Using PBE in GPAW 26.7.0, the pressure is varied until the mean nearest-neighbour distance of Rb4CuPBr3 (P-6m2) lies within 0.0060 Å of 3.0256 Å. Only the settings 0, 0.5, 1 and 2 GPa were available for the runs.

With the setting at 0.5 GPa, the first result is 3.1047 Å. The value so far is too high. Since pressure usually brings the atoms closer together, the next setting is 1 GPa, which gives 3.0744 Å. Linear estimation from the last two runs gives about 1.81 GPa. At 2 GPa, the closest setting available, the result is 3.0249 Å. Here the target of 3.0256 Å is met within the tolerance, after three runs in total.